## Screening crystals of space group Pm-3m for a chosen density

Of 11 crystals of space group Pm-3m, one was sought with a density of 5.67 g/cm³, within 0.30 g/cm³. The density was calculated candidate by candidate, using BLYP in VASP.

The table gives the known mean atomic mass of every candidate.

| candidate | mean atomic mass (u) |
|---|---|
| Ru | 101.1 |
| K | 39.1 |
| V | 50.9 |
| Pd | 106.4 |
| Bi | 209.0 |
| Sn | 118.7 |
| Ca3AsP | 45.2 |
| Tl | 204.4 |
| W | 183.8 |
| Sc | 45.0 |
| Cd | 112.4 |

The next candidate was chosen using earlier results for crystals of space group Pm-3m, in which a higher mean atomic mass mostly came with a higher density.

A first calculation on Cd gave a density of 6.16 g/cm³. Result too high. Moved to a lower mean atomic mass with Pd (106.4 u): 9.28 g/cm³. Against the rule of thumb, the value for Pd moved further from the target. So the mean atomic mass was not the only factor, and the search continued. To bring the value down toward the target, a lower mean atomic mass was tried: Ca3AsP, at 45.2 u, which gave 2.39 g/cm³. Below target, so the search went to Ru, whose mean atomic mass of 101.1 u is higher. Result: 10.05 g/cm³. From a straight line through the last two points, the target lay at a mean atomic mass of about 69.1 u. V, at 50.9 u, was the closest match left, and it gave 5.56 g/cm³. Its result lay within the tolerance, so this was the crystal looked for. The search ended after five runs.